### How the density of PbSe (rock salt) depends on share of Pb replaced by Cd: status of the search

This part concerns PbSe (rock salt). Using HSEsol calculations in the unnamed code, I search for the share of Pb replaced by Cd at which its density is 7.83 g/cm³, give or take 0.06 g/cm³. For this question I am limited to the settings 0, 25, 50, 75 and 100 %, and I cannot place runs between them.

I started at 0 %, which gives 8.38 g/cm³.

Since the first value, taken at one end of the available settings, was too high, the remaining candidates all lie on a single side. Next comes 50 %, and it gives 7.84 g/cm³.

With that, the target of 7.83 g/cm³ is met within the tolerance, after two runs in total.